Our target is a density of 6.409 g/cm³ for FeSi (P2_13), within 0.008 g/cm³, and the setting to vary is the strain along [110] under uniaxial stress. Each run is an r2SCAN calculation in VASP. The calculations can only be run at a fixed set of settings, however: -1.5, 0, +1.5 and +3 %.

Starting at 0 %, we obtain 6.525 g/cm³. So far the value is too high. Since stretching a crystal usually lowers its density, the next setting to try is +3 %, which gives 6.412 g/cm³. That is within the tolerance, so the search stops here.